Among 11 crystals that contain hafnium, we seek one with a Debye temperature of 549 K within 7 K. The calculations use SevenNet-l3i5 as implemented in SevenNet, one candidate at a time. Earlier calculations give the mean nearest-neighbour distance of each candidate, as listed below.

```
candidate    structure  mean nearest-neighbour distance (Å)
HfB2            P6/mmm                               2.0506
Zr2HfN3           C2/c                               2.2658
HfSi5N8             Pm                               1.7591
Hf4CrN5           I4/m                               2.2354
HfWCN           P4/mmm                               2.1605
Ca3Hf4SnO12       Im-3                               2.1695
Sr2HfPbO6        Fm-3m                               2.2489
ZrHfCO            P3m1                               2.3000
HfSi5Ge6            Cm                               2.4278
HfSiSn2O8         Immm                               1.9266
SrHf2PbO6        Fm-3m                               2.2465
```

Earlier results for crystals that contain hafnium show that a larger mean nearest-neighbour distance mostly goes with a lower Debye temperature. This trend guides the choice of candidates. The search begins with Hf4CrN5. Its Debye temperature is 373 K. The value lies below the target, so we move to a smaller mean nearest-neighbour distance. HfSiSn2O8 has 1.9266 Å and gives 529 K. The result is too low. We therefore pick a crystal with a smaller mean nearest-neighbour distance: HfSi5N8, at 1.7591 Å. It gives 552 K. This lies within the tolerance, so this crystal is the one looked for.